## Setting the volume per atom of ZrHfGe2O8 (I-4) by variation of biaxial strain in the (100) plane

The aim was to find the biaxial strain in the (100) plane at which the volume per atom of ZrHfGe2O8 (I-4) reached 10.99 Å³, within 0.02 Å³. This was determined by calculations with MACE-MPA-0 in MACE 0.3.16. Only the settings -1, 0, +1 and +2 % were accessible to the calculations.

At +1 %, the initial calculation yielded 10.85 Å³.

The current value was too low, and because stretching a crystal usually gives it more volume, the search turned to the side this implied. At +2 % the result was 10.98 Å³.

This value satisfied the tolerance set for the target, and the search finished after two runs in total.